I searched for the biaxial strain in the (010) plane at which the calculated minimum direct gap of HC (Pbca) equals 4.37 eV within 0.01 eV. All runs used LDA in SIESTA 5.4.2. All structures had first been relaxed using r2SCAN+D3(BJ). Only a fixed set of settings could be run, namely 0, +0.75, +1.5 and +2.25 %.

My first calculation was made at 0 % and gave 4.41 eV. At the extreme setting used first, the result came out too high. This left settings on one side only, and the following run, at +1.5 %, gave 4.34 eV. The last two runs, joined by a straight line, point to about +0.86 %. I therefore calculated at +0.75 % and obtained 4.36 eV. The result meets the target of 4.37 eV within the tolerance, which ended the search after three runs.